Calculations with PBEsol in VASP 6.6.1 determine at which biaxial strain in the (001) plane the volume per atom of Ba3SnS5 (I4/mcm) reaches 28.1 Å³, to within 0.1 Å³. No setting other than 0, +1, +2 and +3 % can be run.

Starting at 0 %, the value is 27.9 Å³. The current value is too low, and stretching a crystal usually gives it more volume. This points to +2 % as the next setting. It gives 28.5 Å³. A straight line through the last two runs reaches the target at about +0.7 %. The nearest available setting, +1 %, gives 28.2 Å³. The value falls within the tolerance, and no further runs are needed.